At which pressure does CoNi2RuSi8 (R-3m) have a density of 5.32 g/cm³? A deviation of up to 0.02 g/cm³ is accepted. The search uses PET-MAD-S 1.6 calculations run in UPET. The set of accessible settings is limited to 0, 3, 6, 9 and 12 GPa.

At 0 GPa, the first run gives 5.22 g/cm³.

The last result was too low. It follows from physics that pressure raises the density. The search accordingly proceeds to 3 GPa. The run gives 5.32 g/cm³. This matches the target of 5.32 g/cm³ closely enough. The search ends.